Searching among crystals that contain copper for a wanted mean nearest-neighbour distance

The goal is to find which of 8 crystals that contain copper has a mean nearest-neighbour distance of 2.758 Å, within 0.030 Å. The mean nearest-neighbour distance is calculated with SevenNet-0 in SevenNet 0.13.0, one candidate at a time.

For all candidates, the mean atomic mass is already available. The following table lists it.

\begin{tabular}{lrr}
\hline
candidate & structure & mean atomic mass (u) \\
\hline
Cu5Au5Sn2 & P2 & 128.33 \\
Cu2AgSn & P2\_1/m & 88.42 \\
Cu4I3Cl & P-43m & 83.79 \\
In4Ni5Cu2Ag2Pd3 & Cm & 88.43 \\
CuBiO2 & Pma2 & 76.13 \\
Zn2AlCuTe4 & I-42m & 91.46 \\
AlGaCu2O4 & Imm2 & 35.97 \\
In2Ni4CuAg & Pm & 79.48 \\
\hline
\end{tabular}

We use a trend to guide the search. For crystals that contain copper, earlier results link a higher mean atomic mass to a larger mean nearest-neighbour distance in most cases.

1. The first candidate is AlGaCu2O4. Its mean nearest-neighbour distance comes out as 1.897 Å.
2. Since the value is too low, the search moves to a higher mean atomic mass. The next candidate is Zn2AlCuTe4, with 91.46 u. It gives 2.628 Å.
3. This result is too low. So the next candidate should have a higher mean atomic mass. I chose Cu5Au5Sn2, with a mean atomic mass of 128.33 u. It gives 2.751 Å.

The search ends with Cu5Au5Sn2. Its value of 2.751 Å meets the target.